### Tuning the density of states near the Fermi level of Hf4Mo2BN (P-3m1) by pressure

This section asks which pressure gives Hf4Mo2BN (P-3m1) a density of states near the Fermi level of 0.89 states/eV per atom, within 0.01 states/eV per atom, and answers it with PBE calculations in VASP 6.6.1. Calculations can be done at 0, 4, 8 and 16 GPa and at no other setting.

The first value, obtained at 8 GPa, is 0.85 states/eV per atom.

This is too low, and one run does not show which way to go, so a second run is made at 4 GPa. It gives 0.89 states/eV per atom. The result lies close enough to 0.89 states/eV per atom, so the search stops after two runs.